Which of these 8 crystals with the rock-salt structure that contain arsenic has a density of states near the Fermi level of 0.8 states/eV per atom, within 0.2 states/eV per atom? The density of states near the Fermi level is calculated with LDA in VASP, one candidate at a time. The table below lists the mean nearest-neighbour distance of each candidate, as found in earlier calculations.

```
candidate  mean nearest-neighbour distance (Å)
NbAs                                     2.594
TbAs                                     2.847
DyAs                                     2.838
BAs                                      2.275
ZrAs                                     2.688
ErAs                                     2.831
TiAs                                     2.543
AlAs                                     2.611
```

For crystals with the rock-salt structure that contain arsenic, earlier results point to a rule: a larger mean nearest-neighbour distance usually means a higher density of states near the Fermi level. That guides the choice of candidates. First up is ErAs. Its density of states near the Fermi level comes out at 5.8 states/eV per atom. Since that is too high, we pick TiAs, whose mean nearest-neighbour distance is smaller at 2.543 Å. Its result is 0.7 states/eV per atom. So this is the crystal we were looking for.